# Crystals that contain nitrogen: selecting by bulk modulus

We search 10 crystals that contain nitrogen for a bulk modulus of 209.2 GPa, within 7.0 GPa. The calculations use PET-OMAD-S in UPET. One candidate is done at a time.

Each candidate has a known formation energy from earlier work. The values are these:

```
candidate         formation energy (eV/atom)
HfVN2 (P-6m2)                         -1.487
La4P3N (Pm-3m)                        -1.216
ScAl2N3 (I-4m2)                       -1.493
Al2Ga4PN5 (P3m1)                      -0.732
Sc2AlInN4 (P2/m)                      -1.247
Zr2TaNbN4 (Cm)                        -1.638
InB2N3 (Cm)                           -0.709
Ta3Nb2VN6 (P321)                      -1.290
Ga2In5N7 (R3m)                        -0.122
Al4P3N (Amm2)                         -0.595
```

In crystals that contain nitrogen, the bulk modulus is mostly lower where the formation energy is higher. Earlier results show this, and we use it to choose.

HfVN2 is calculated first. It gives 274.9 GPa. Too high. Next comes a crystal with a higher formation energy, La4P3N (-1.216 eV/atom). Result: 86.4 GPa. The last result is too low. So a crystal with a lower formation energy is next: Ta3Nb2VN6, with -1.290 eV/atom. It gives 285.8 GPa. Since the result is too high, the next candidate has a higher formation energy. This is Sc2AlInN4, with -1.247 eV/atom. Its result: 206.8 GPa. This crystal matches the target 209.2 GPa. The search stops after four runs.